Determination of the thickness of a film with (110) faces at which TiO2 (I4_1/amd) attains a prescribed ionisation energy

The aim is to find the thickness of a film with (110) faces that brings the ionisation energy of TiO2 (I4_1/amd) to 5.99 eV, within 0.04 eV. This is done by a sequence of calculations with PBEsol in VASP 6.6.1. The settings open to calculation are restricted to 4, 6.7, 9.3 and 12 Å.

A value of 6.81 eV results from the first run, at 12 Å. The first run was made at the outermost setting available, and the value it gave lies above the target. Only settings on one side therefore remain, and the next run is made at 6.7 Å, which gives 6.54 eV. The last step went in the right direction but not far enough, so the next run is made at 4 Å. It gives 6.02 eV. With this result the target of 5.99 eV is reached within the tolerance, and the search is ended.